The pressure is sought at which Zr2HfNbO8 (P-4m2) has a density of 7.48 g/cm³ (tolerance 0.02 g/cm³). Runs are done with PET-MAD-S 1.6 in UPET 0.3.1. Runs can only be made at the following settings: 0, 4, 8 and 12 GPa.

The initial calculation is made at 12 GPa and returns 7.73 g/cm³. Status: the value is too high. It is known that pressure raises the density. Setting 8 GPa lies on the side this indicates, and its result is 7.60 g/cm³.

Fitting a straight line to the last two results puts the target near 4.3 GPa. A run at 4 GPa, the nearest available setting, yields 7.47 g/cm³. The search ends here, since the result is close enough to the target. Total: three runs.